The task is to find the biaxial strain in the (100) plane at which MgZn4O5 (Cm) has a density of 5.090 g/cm³, within 0.009 g/cm³. I use MACE-MPA-0 calculations in MACE for it. Keep in mind that the setup allows -3.6, -2.4, -1.2 and 0 % and nothing else.

Starting at 0 %, I get a value of 4.910 g/cm³.

So far the value comes out too low. I choose -2.4 % next because stretching a crystal usually lowers its density, and it gives 5.027 g/cm³.

A straight line through the last two runs reaches the target at about -3.7 %. The nearest setting available is -3.6 %, and it gives 5.088 g/cm³.

It falls within the tolerance, which ends the search after three runs.